The lattice parameter c of NaZnHCl2 (Pmmm) depends on the pressure. We look for the pressure that gives 7.0436 Å, within 0.0500 Å. For this we run PET-OMat-S calculations in UPET. Only a fixed set of settings is available. These are 0, 5, 10, 15 and 20 GPa.

The first run is at 0 GPa. It gives 7.1248 Å. So far the result is too high. Since pressure usually shortens the lattice parameters, we move to 10 GPa. The result is 6.7621 Å. The runs at 0 GPa and 10 GPa bracket the target. We try 5 GPa, which lies between them. The result is 6.8971 Å. The settings 0 GPa and 5 GPa are neighbours. The target of 7.0436 Å lies between their results. Neither result is within the tolerance. The closer one is 0 GPa, with 7.1248 Å. A straight line between the two results reaches 7.0436 Å at about 1.8 GPa.